At which share of In replaced by Sc does the band gap of MgAlInO4 (R3m) reach 3.0 eV, to within 0.1 eV? Calculations with LDA in GPAW 26.7.0 answer this. The structures used here were relaxed in advance at the r2SCAN level. The available settings are 0, 33.3, 66.7 and 100 %, and no others.

The search begins at 66.7 %, which gives 3.6 eV. Too high. The direction is not yet known, so a second run is made at 100 %. It gives 4.3 eV.

A straight line through the two latest points meets the target at roughly 38 %. Next is 33.3 %, the nearest available, giving 3.0 eV. This lies close enough to the target of 3.0 eV, and the search stops after three runs.